The density of CF4 (C2/c) depends on the pressure. Using SevenNet-0+D3(BJ) in SevenNet, we search for the setting that brings it to 2.80 g/cm³, within 0.04 g/cm³. Each run must use one of the following settings: 0, 2, 4, 6 and 8 GPa.

At 0 GPa, the calculation yields 2.11 g/cm³. It is known that pressure raises the density. With the present value too low, the search therefore continues with 2 GPa, and the result is 2.51 g/cm³. The last two runs suggest, by a linear estimate, a setting of about 3.5 GPa. The closest one available is 4 GPa, and it yields 2.69 g/cm³. According to a straight line through the last two points, the target lies at roughly 5.2 GPa. At 6 GPa, the nearest available setting, the value is 2.81 g/cm³. The result falls within the tolerance, and the search stops after four runs.